Screening crystals of two elements for a given elastic constant C13

Among 11 crystals of two elements, one with an elastic constant C13 of 25.29 GPa, within 5.00 GPa, is sought. Candidates are calculated one at a time with PBEsol in VASP.

The following values of volume per atom for the candidates come from earlier calculations.

```
candidate  structure  volume per atom (Å³)
WN2            P-6m2                  9.45
CoSb       NiAs type                 16.20
Ca3Bi2         P-3m1                 33.78
Au3Sn         I4/mmm                 18.47
Zn3Pt          P-6m2                 14.28
Cu3P        P6_3/mmc                 12.26
TiO2          rutile                 10.35
AlF3       ReO3 type                 11.74
Al5Co           R-3c                 14.31
Ag2F       CdI2 type                 14.33
Ge3Pb          P-4m2                 26.98
```

The choice rests on earlier results for crystals of two elements, in which a larger volume per atom mostly comes with a lower elastic constant C13.

1. Calculated first, CoSb gives an elastic constant C13 of 103.93 GPa.
2. Too high, so the search moves to a larger volume per atom. Ge3Pb, at 26.98 Å³, gives 38.58 GPa.
3. Since the value is too high, Ca3Bi2 follows, with its larger volume per atom of 33.78 Å³. The result is 27.41 GPa.

This crystal meets the target within the tolerance, which ends the search.